Which of these 13 crystals of space group P4/mmm has a volume per atom of 11.6 Å³, within 0.8 Å³? To answer that, the candidates were calculated one at a time with PBE in the unnamed code. For each candidate, the mean atomic mass is already known, as listed below.

| candidate | mean atomic mass (u) |
|---|---|
| GaAgTeSe | 96.04 |
| Si2GeSn | 61.88 |
| ZrTiC2 | 40.78 |
| Y2BiSb | 127.14 |
| YCd4BiO4 | 81.15 |
| PrYH6 | 29.48 |
| Ba2ZrMnO6 | 51.68 |
| Sr6SeCN2 | 64.47 |
| K2PdBr4 | 72.03 |
| MnFe4Co2Pt | 73.91 |
| NiAg | 83.28 |
| Ba3TaPb2O9 | 76.76 |
| Ba2ScNbO6 | 50.85 |

Among crystals of space group P4/mmm, a higher mean atomic mass has mostly gone with a larger volume per atom in earlier results. I used that to guide the choice.

For the first run I took Ba3TaPb2O9, and the result is 16.2 Å³. Too high, so the next choice is a crystal whose mean atomic mass is lower. That is Si2GeSn, at 61.88 u, and it comes out at 20.5 Å³. The rule of thumb did not hold for Si2GeSn, whose value moved away from the target. The mean atomic mass is only part of the picture, and the search goes on. To bring the value down, we select PrYH6, whose mean atomic mass of 29.48 u is lower, and obtain 9.2 Å³. Drawing a straight line through the last two points, the target should lie near a mean atomic mass of 36.36 u. The closest remaining candidate is ZrTiC2 at 40.78 u, which gives 11.7 Å³. This is close enough to the target of 11.6 Å³, so the search ends here, after four runs.